### Selecting from crystals of space group R-3 that contain selenium by formation energy

The task is to find, among 8 crystals of space group R-3 that contain selenium, a crystal with a formation energy of -0.5095 eV/atom, within 0.0400 eV/atom. Each candidate is calculated in turn with PBE in GPAW 26.7.0. Earlier calculations give the volume per atom of each candidate, listed below.

\begin{tabular}{lr}
\hline
candidate & volume per atom (Å³) \\
\hline
Ni5CuSe6 & 15.8 \\
FeCo3Se8 & 16.6 \\
Cr2Se3 & 20.5 \\
Fe5CuSe6 & 16.1 \\
MgTiSe3 & 22.6 \\
ScNbSe3 & 22.5 \\
AlGaSe3 & 21.7 \\
Mn5CuSe6 & 18.6 \\
\hline
\end{tabular}

For crystals of space group R-3 that contain selenium, earlier results suggest a simple guide: a larger volume per atom usually comes with a lower formation energy.

The search begins with FeCo3Se8, which gives -0.2905 eV/atom.

Too high. We move to Mn5CuSe6, whose volume per atom is larger at 18.6 Å³, and get -0.2897 eV/atom.

Against expectation, Mn5CuSe6 ends up further from the target. The volume per atom is only part of the picture, and the search continues. With the result above the target, the next choice is Cr2Se3, which has a larger volume per atom of 20.5 Å³. Its result is -0.5317 eV/atom.

With this result within the tolerance, we have found our crystal after three runs in total.